The question is at which strain along [001] under uniaxial stress the volume per atom of ZrHf3O8 (I-42m) reaches 11.254 Å³, within 0.010 Å³. Calculations with PET-MAD-S 1.6 in UPET 0.3.1 provide the answer. Only the settings 0, +1, +2 and +3 % can be examined, as the runs are restricted to these values.

The search begins at +3 %, where the value is 11.428 Å³. It is known that stretching a crystal usually gives it more volume. As the result so far was too high, the search continued with +2 %, yielding 11.337 Å³. The straight line connecting the two latest results crosses the target at about +1.1 %, and the nearest available choice, +1 %, gives 11.248 Å³. That result falls within the tolerance, which brought the search to an end.

In the table below, the runs described above appear in the sequence in which they were performed.

| strain (%) | volume per atom (Å³) |
|---|---|
| 3 | 11.428 |
| 2 | 11.337 |
| 1 | 11.248 |